The question here is which of 13 crystals of three elements has a band gap of 5.609 eV, within 0.200 eV. The band gap is calculated one candidate at a time with r2SCAN in GPAW. The geometries were taken from an earlier relaxation with PBEsol.

Each candidate's mean atomic mass, which is known beforehand, is given below.

```
candidate         structure  mean atomic mass (u)
AlFeO3                  R3c                    26
Si2GeO6                  C2                    25
Ga2InN3               I-4m2                    49
Ta2VC3                 Immm                    75
K4HBr3               P4/mmm                    50
GaInP2                  R3m                    62
HfMo3N4               P-3m1                    65
Ga3AlAs4              P-43m                    67
MgMn3Se4              P-4m2                    63
ZnWSe4              P-42_1m                    94
In2PN                  P3m1                    69
YAlO3      cubic perovskite                    33
CuPt2Pb             Heusler                   165
```

In earlier results for crystals of three elements, crystals with a higher mean atomic mass were mostly found to have a smaller band gap. This is taken into account when selecting the next candidate.

1. We start with MgMn3Se4, which gives 2.133 eV.
2. The result lies below the target. We therefore move to a lower mean atomic mass and calculate Si2GeO6 (25 u), which yields 5.499 eV.

This crystal is the one sought, and the search ends with two runs in total.